**Screening crystals that contain gallium for a given Young's modulus**

The aim is to find, among 11 crystals that contain gallium, one with a Young's modulus of 89.4 GPa to within 4.0 GPa. Each candidate is calculated in turn with PBEsol in VASP 6.6.1.

Earlier calculations give the mean nearest-neighbour distance of each candidate:

<table>
<tr><th>candidate</th><th>mean nearest-neighbour distance (Å)</th></tr>
<tr><td>YGaO3 (P6_3/mmc)</td><td>1.99</td></tr>
<tr><td>GaInP2 (P-4m2)</td><td>2.42</td></tr>
<tr><td>Sc2GaInS6 (R3)</td><td>2.48</td></tr>
<tr><td>Al2GaIn3N6 (P3m1)</td><td>1.98</td></tr>
<tr><td>Ga4Ag2As2SeS3 (C2)</td><td>2.38</td></tr>
<tr><td>Ga4AsP3 (R3m)</td><td>2.36</td></tr>
<tr><td>ScGa2InO6 (P3m1)</td><td>2.01</td></tr>
<tr><td>AlGa2SbAs2 (I-4m2)</td><td>2.50</td></tr>
<tr><td>Ga3In2As5 (Cm)</td><td>2.49</td></tr>
<tr><td>Ga2BAsP2 (I-4m2)</td><td>2.22</td></tr>
<tr><td>Ga4As3P (Pmm2)</td><td>2.40</td></tr>
</table>

Candidates are chosen using a trend seen in earlier results for crystals that contain gallium. Those with a larger mean nearest-neighbour distance mostly show a lower Young's modulus. Starting with YGaO3, we obtain 193.8 GPa. This is too high, so the next candidate has a larger mean nearest-neighbour distance: Ga3In2As5, with 2.49 Å. It gives 87.9 GPa. The result is close enough to 89.4 GPa, and this crystal completes the search.